For TaNbN2 (Pmmn), the lattice parameter b should reach 4.302 Å, within 0.002 Å. The pressure needed is found with r2SCAN+rVV10 in VASP 6.6.1. The choice is limited to 0, 2.5, 5 and 10 GPa, since runs are possible only there.

A first run at 2.5 GPa yields 4.329 Å. The value so far is too high. Since pressure usually shortens the lattice parameters, the next setting is 10 GPa, which gives 4.302 Å. This is within the tolerance, so the search ends after two runs.